Finding a target maximum gap near the Fermi level among tungsten-doped crystals

Question: which of 9 tungsten-doped crystals has a maximum gap near the Fermi level of 0.620 eV, within 0.020 eV? The maximum gap near the Fermi level is calculated with rev-vdW-DF2 in VASP, one candidate at a time. Earlier calculations give the distance to the site's neighbours of each candidate:

```
candidate  crystal structure                                                             defect  mean distance to neighbours (Å)
Mo4Se7S                 P3m1                                          W-doped, cell of 36 atoms                            2.539
Mo4Te7Se                P3m1                                          W-doped, cell of 36 atoms                            2.731
ReNCl4                    I4                                          W-doped, cell of 24 atoms                            1.768
Mo4Se5S3                P3m1                                          W-doped, cell of 36 atoms                            2.479
MoTeSe                 P-6m2                                          W-doped, cell of 24 atoms                            2.564
MoTe2               P6_3/mmc  W-doped, +1% biaxial strain in the (0001) plane, cell of 24 atoms                            2.741
Mo2SeS3                 Imm2                                          W-doped, cell of 24 atoms                            2.487
MoO3                  P2_1/m                                          W-doped, cell of 32 atoms                            1.853
MoSe2               P6_3/mmc                                          W-doped, cell of 24 atoms                            2.542
```

For tungsten-doped crystals, a larger distance to the site's neighbours mostly goes with a smaller maximum gap near the Fermi level. We use this to pick the next candidate.

First candidate: W-doped Mo2SeS3, giving 0.833 eV. Too high. Next comes a crystal with a larger distance to the site's neighbours, W-doped Mo4Te7Se (2.731 Å). Result: 0.456 eV. A straight line through the last two results puts the target at a distance to the site's neighbours of about 2.625 Å. Of the candidates left, W-doped MoTeSe comes nearest, at 2.564 Å. It gives 0.607 eV. The result is within the tolerance. The search ends with this crystal.